Task: find the biaxial strain in the (100) plane that gives W3MoSe4S4 (Cm) a band gap of 1.07 eV, within 0.01 eV. The answer comes from LAK calculations done in VASP 6.6.1. Before these calculations, the structures had been relaxed with PBE+D3(BJ). The available settings are -1.6, -0.8, 0, +0.8 and +1.6 %, and no others can be run.

The search starts at +1.6 %. The result is 0.94 eV. The first result, from a setting at the edge of the range, falls short of the target. What is left lies on one side of that setting. The run with 0 % follows, and its result is 1.01 eV.

By a linear estimate from the last two runs, the target lies at about −1.37 %. The next run uses the nearest setting, −1.6 %, and gives 1.07 eV. That meets the target within the tolerance, so the search finishes with three runs.